## Search over biaxial strain in the (001) plane for a given volume per atom of SiGe3O8 (Immm)

The aim of this series of runs is to find the biaxial strain in the (001) plane at which the volume per atom of SiGe3O8 (Immm) reaches 9.31 Å³, within 0.05 Å³. Each run is a MACE-MPA-0 calculation in MACE. Runs can be carried out at -3, -1.5, 0, +1.5 and +3 % and at no other settings.

A first calculation at +1.5 % returns 9.53 Å³. The result up to here was too high. Given that stretching a crystal usually gives it more volume, the appropriate next setting was 0 %, and it gave 9.28 Å³.

With this the search was complete, since the result is within the tolerance. An interpolation between the runs places the setting for exactly 9.31 Å³ at about +0.18 %.